For Cs2TiCl6 (Fm-3m), the pressure is sought at which the change in volume per atom equals -13.8 % within a tolerance of 0.6 %. The calculations are done with PET-OMat-S+D3(BJ) in UPET. A run may be performed at each of the settings 1.5, 3, 4.5 and 6 GPa, but at no other setting.

A first run is made at 4.5 GPa. It gives -17.6 %. The value is too low, but the direction in which to move is not yet known. A second run is therefore made at 1.5 GPa, giving -8.5 %. The straight line through the two most recent results meets the target at roughly 3.2 GPa. At 3 GPa, the nearest setting available, the result is -13.8 %. This result is acceptable within the tolerance, which ends the search.